This search looked for a formation energy of -0.68 eV/atom, within 0.05 eV/atom, among 13 crystals that contain titanium. The formation energy was computed candidate by candidate with rev-vdW-DF2 in Quantum ESPRESSO. Each candidate's volume per atom, as obtained in earlier calculations, is given in the following table.

| candidate | volume per atom (Å³) |
|---|---|
| TiPtSe2S2 (Cm) | 20.278 |
| TiPt2SnSe6S2 (Cm) | 22.508 |
| ZrTi2S6 (P-3m1) | 20.071 |
| TiPtS4 (P2/m) | 18.974 |
| TiMo3Te8 (P-6m2) | 25.958 |
| TiReSe4 (P-6m2) | 21.137 |
| TiWMo2Te8 (P3m1) | 26.038 |
| Ti4TeSe3C2 (Amm2) | 20.323 |
| TiTe2 (P6_3mc) | 27.286 |
| ZrTiSeS3 (P3m1) | 21.392 |
| TiSe5 (Cmcm) | 24.348 |
| TiSn3Se5S3 (P3m1) | 24.195 |
| TiMo4Te6Se4 (P3m1) | 23.596 |

Earlier data on crystals that contain titanium linked a larger volume per atom with a higher formation energy in most cases. This relation, limited to crystals that contain titanium, directed the search.

The first calculation, for TiReSe4, returned -0.58 eV/atom. The result lay above the target. The next candidate, TiPtSe2S2, had a smaller volume per atom (20.278 Å³) and gave -0.83 eV/atom. A straight line through the last two results put the target at a volume per atom of about 20.793 Å³. Of the remaining candidates, Ti4TeSe3C2 came nearest (20.323 Å³) and gave -0.65 eV/atom. With this result inside the tolerance, the crystal was identified and no further candidates were examined. The search used three runs.